## MnN (I4/mmm): matching a target density by varying the biaxial strain in the (100) plane

We searched for the biaxial strain in the (100) plane that gave MnN (I4/mmm) a density of 6.647 g/cm³, within 0.020 g/cm³. The calculations used PBEsol in the unnamed code. Runs were possible only at -2, -1, 0, +1 and +2 %.

At +2 %, the first run gave 6.549 g/cm³. So far the result was too low. It is known that stretching a crystal usually lowers its density. That pointed to +1 % as the next setting. The run gave 6.642 g/cm³. This lay within the tolerance of the target, so we stopped.